# Finding the strain along [1-100] under uniaxial stress that gives ScOs2 (P6_3/mmc) the mean nearest-neighbour distance we want

Our goal here is a mean nearest-neighbour distance of 2.684 Å for ScOs2 (P6_3/mmc), within 0.001 Å. We vary the strain along [1-100] under uniaxial stress and calculate each setting with r2SCAN in VASP 6.6.1. Here the calculations cover 0, +0.5, +1 and +1.5 % and no other settings.

Our first try is at 0 %, and it comes out at 2.693 Å.
Starting at an end of the range, we get a value that is too high. That leaves one direction to search in. +0.5 % comes next and gives 2.690 Å.
The linear estimate from the last two runs puts the target at about +1.50 %. So we go to +1.5 %, the nearest setting we have, which gives 2.684 Å.
This one lands close enough to 2.684 Å, inside the tolerance, and the search ends.